PBEsol calculations with Quantum ESPRESSO 7.5 locate the share of Pb replaced by Sn giving PbO2 (rutile) a lattice parameter c of 3.22 Å (tolerance 0.01 Å). Calculations are available only at 0, 25, 75 and 100 %.

The first run, at 25 %, gives 3.36 Å. This is too high, and one run does not show the direction, so a second run follows at 100 %. It gives 3.21 Å. This is within tolerance of the target, and no further runs are needed. Between the runs, interpolation gives about 95.0 % for exactly 3.22 Å.